The target is a mean nearest-neighbour distance of 2.626 Å, with a tolerance of 0.040 Å. There are 14 crystals that contain tin to choose from. We calculate them one at a time, with LDA in SIESTA 5.4.2.

We already know the mean atomic mass of each candidate. They are shown in the table below.

| candidate | structure | mean atomic mass (u) |
|---|---|---|
| SnS | R3m | 75.4 |
| SnSiO4 | P321 | 35.1 |
| AgAu2Sn | P-6m2 | 155.1 |
| Nb6SnPb | Pm-3 | 110.4 |
| SnPb | R-3m | 163.0 |
| MgSnO3 | P4mm | 38.2 |
| SnPb4Se3S2 | R-3m | 124.9 |
| Sn4Te3Se | R-3m | 117.1 |
| SnPb2O3 | P2_1/m | 96.9 |
| LiMgAuSn | F-43m | 86.7 |
| Cu2SnTe3 | Imm2 | 104.8 |
| Li2MnSnS4 | I-42m | 39.5 |
| CdSnAs2 | I-42d | 95.2 |
| Sr2HfSnO6 | I4/m | 56.8 |

Here is a useful pattern from earlier results. Among crystals that contain tin, the mean nearest-neighbour distance is mostly larger when the mean atomic mass is higher. This guides the search.

We start with SnPb. The calculation gives 3.389 Å. The value lies above the target. The next candidate should have a lower mean atomic mass. CdSnAs2 has 95.2 u, and it gives 2.613 Å. This crystal is the one we wanted. The search ends after two runs.